This section looks for a minimum direct gap of 2.745 eV, to within 0.100 eV, among 12 crystals of space group Pmm2. The minimum direct gap of each candidate is computed separately with PBE in VASP.

The following table gives each candidate with its volume per atom, taken from earlier calculations.

| candidate | volume per atom (Å³) |
|---|---|
| Al2In2Sb3P | 30.4 |
| Zr2SO3 | 16.9 |
| Zn5CdO6 | 13.1 |
| Sr2Li2AsP | 23.5 |
| Na2TaNbO6 | 12.7 |
| Ba2HfTiO6 | 14.2 |
| Ge8Te3Se3S2 | 24.6 |
| Cd4Te3Se | 34.5 |
| Zr2HfSiO8 | 11.0 |
| Sr2ZrPbO6 | 15.3 |
| AlIn3As2P2 | 26.4 |
| Mg2HfTiO6 | 13.6 |

Since earlier results for crystals of space group Pmm2 mostly pair a larger volume per atom with a smaller minimum direct gap, the candidates are chosen accordingly.

We start with Mg2HfTiO6, which gives 3.097 eV. This lies above the target. With its larger volume per atom of 15.3 Å³, Sr2ZrPbO6 is calculated next and gives 1.234 eV. A straight line through the last two results puts the target at a volume per atom of about 13.9 Å³. Of the remaining candidates, Ba2HfTiO6 comes nearest (14.2 Å³) and gives 2.789 eV. This result lies within the tolerance, so this crystal is the one looked for.